**On the choice of share of O replaced by Se for a given density of PdO (P4_2/mmc)**

This search seeks the share of O replaced by Se for which PdO (P4_2/mmc) has a density of 7.207 g/cm³, with a tolerance of 0.050 g/cm³. Each run is a PBEsol calculation performed in VASP. Within this study, a crystal can be evaluated at 0, 25, 50, 75 and 100 % only.

At 50 %, the initial calculation yields 7.821 g/cm³. This is above the target, and a single run does not show in which direction to move. A second run is therefore made at 75 %, giving 7.656 g/cm³. The direction of the last step was correct, but its size was insufficient. At 100 %, further along, the result is 7.194 g/cm³. This agrees with the target of 7.207 g/cm³ within the tolerance, and the search ends after three runs.